The question is which of 8 crystals that contain germanium has a band gap of 5.3 eV, within 0.2 eV. The band gap is calculated with HSEsol in VASP 6.6.1, one candidate at a time. The crystal structures were relaxed beforehand with PBEsol, not with the method used for these values.

Here are the candidates with their mean atomic mass, which is known beforehand.

```
candidate         structure  mean atomic mass (u)
Co3GeSnS2              R-3m                 61.75
GeSnS4                  I-4                 53.26
Si9Ge                 I-4m2                 32.54
TiGeO3     cubic perovskite                 33.70
CaLi2GeO4             I-42m                 23.82
SiGeSn2                 R3m                 84.53
SiGeN2O                  Cm                 28.95
Ge2SnSe3                 Cm                 83.48
```

Among crystals that contain germanium, a higher mean atomic mass has mostly gone together with a smaller band gap in earlier results, and we can use that to pick candidates. First up is CaLi2GeO4, with a band gap of 6.0 eV. We are above the target, so I chose Si9Ge, which has a higher mean atomic mass (32.54 u). The calculation gives 1.0 eV. A straight line through the last two results puts the target at a mean atomic mass of about 25.04 u. Of the remaining candidates, SiGeN2O comes nearest (28.95 u), and it gives 5.3 eV. So this crystal is the one, found after three runs.